## Finding the share of Cd replaced by Hg at which CdSe (wurtzite) reaches a chosen lattice parameter c

For CdSe (wurtzite), the question is what share of Cd replaced by Hg gives a lattice parameter c of 7.0127 Å, within 0.0020 Å. Runs at different settings were calculated in LAMMPS with Stillinger-Weber. Calculations can only be carried out at the following settings: 0, 16.7, 66.7, 83.3 and 100 %.

The search starts at 16.7 %, where the result is 6.9922 Å. This is too low, and one run alone does not show which way to go, so a second run is made at 83.3 %. It gives 7.0187 Å. The last two results suggest, using a straight line, that the target lies at about 68 %. The run at 66.7 %, the nearest available setting, gives 7.0113 Å. This result is close enough to the target of 7.0127 Å, and the search stops after three runs.